We search 9 crystals of space group Immm for a volume per atom of 13.6 Å³, within 0.2 Å³, calculating one candidate at a time with r2SCAN+rVV10 in the unnamed code.

Each candidate's mean atomic mass is already available, as listed here.

```
candidate,mean atomic mass (u)
Ta6NbC7,90.2
Si3GeSn4O16,37.0
BaSrNi6O8,44.1
Ca3Ga8,61.6
YSc4N5,33.9
Sr2FeO3,46.5
CrB4,19.0
SiGe3Sn4O16,40.7
Fe2CoPt,91.4
```

The choice of candidate follows a pattern seen earlier for crystals of space group Immm. Where the mean atomic mass is higher, the volume per atom is mostly larger as well.

Starting with Si3GeSn4O16, we obtain a volume per atom of 10.0 Å³.

This is too low, so a crystal with a higher mean atomic mass is next: Ca3Ga8, with 61.6 u. It gives 20.9 Å³.

A straight line through the last two results puts the target at a mean atomic mass of about 45.1 u. Of the remaining candidates, BaSrNi6O8 comes nearest, with 44.1 u, and it gives 13.5 Å³.

This result lies within the tolerance, which identifies the crystal being searched for.